## CdHgS2 (P3m1): uniaxial stress as a function of strain along [11-20] under uniaxial stress

Calculations with LDA, performed in SIESTA, were used to establish at which strain along [11-20] under uniaxial stress the uniaxial stress of CdHgS2 (P3m1) came to -0.47 GPa within a tolerance of 0.09 GPa. Runs were possible only at the following settings: -2, -1, +1 and +2 %.

The search began at +2 %, where the result was 0.92 GPa. The current value was too high, and because more stretching needs more tensile stress, the search turned to the side this implied. At -1 % the result was -0.46 GPa. This met the target of -0.47 GPa within the tolerance, and no further runs were made.